Calculations with PBE, run in Quantum ESPRESSO, are made one candidate at a time to find which of 8 films with (010) faces reaches an ionisation energy of 8.0 eV, within 0.1 eV.

Earlier calculations give the band gap for every candidate, as shown in the table.

| candidate | crystal structure | film | band gap (eV) |
|---|---|---|---|
| TeO2(010) | P2_12_12_1 | 7.7 Å | 3.015 |
| ZrGeO4(010) | P2_1/m | 3.7 Å | 3.776 |
| YNbO4(010) | C2/c | 16.6 Å | 3.384 |
| ZrO2(010) | – | 10 Å, O at the surface | 3.242 |
| MgTiCu2O4(010) | C2/m | 7.6 Å | 0.539 |
| CaF2(010) | – | 8 Å, F at the surface | 5.686 |
| Hg3TeSe2(010) | Imm2 | 13.6 Å | 0.186 |
| KScBr4(010) | Cmmm | 21.2 Å | 2.405 |

The choice here is guided by earlier results for films with (010) faces: a larger band gap mostly comes with a higher ionisation energy.

The search begins with TeO2(010). Its ionisation energy is 5.9 eV.

The result lies below the target. The next candidate therefore has a larger band gap: CaF2(010), at 5.686 eV, which gives 8.0 eV.

This is the crystal that was sought, and no further candidates need to be checked.